# Setting the band gap of ZrSiC2 (P3m1) through the biaxial strain in the (0001) plane

The biaxial strain in the (0001) plane is sought at which the band gap of ZrSiC2 (P3m1) reaches 0.444 eV, within 0.020 eV. This is answered by calculations with revTPSS in VASP 6.6.1. For the structures, an earlier relaxation with r2SCAN was used. Only the settings -0.75, 0, +0.75 and +1.5 % are available for runs.

The first run is made at +1.5 %. It gives 0.504 eV.

Too high a value was returned by the first run. That run had been made at an extreme setting. For this reason the remaining candidates all lie on one side, and +0.75 % is taken next. The result is 0.411 eV.

The target of 0.444 eV is bracketed by +0.75 % and +1.5 %. These settings are neighbours, so nothing lies between them. Neither result is within the tolerance. +0.75 % gives the closest value, 0.411 eV. The estimate from a straight line between the two is about +1.02 %.